Finding the pressure at which Li2O (antifluorite) reaches a target minimum direct gap

The task is to find the pressure at which Li2O (antifluorite) has a minimum direct gap of 5.85 eV, to within 0.02 eV. Calculations with PBE, performed in Elk, provide the answer. The crystal structures had been relaxed with r2SCAN before these calculations. Calculations can be carried out only at the following settings: 0, 1.5, 3, 4.5 and 6 GPa.

The first run, at 0 GPa, gives 5.50 eV. An extreme setting was tried first. Its result falls short of the target, which leaves settings on one side only. Next: 3 GPa, with 5.73 eV. The last two runs suggest, by a linear estimate, a setting of about 4.6 GPa. The closest one available is 4.5 GPa, and it yields 5.84 eV. This agrees with the target of 5.85 eV within the tolerance, which concludes the search after three runs.

The table below lists all runs described above, in the order in which they were carried out.

| pressure (GPa) | minimum direct gap (eV) |
|---|---|
| 0 | 5.50 |
| 3 | 5.73 |
| 4.5 | 5.84 |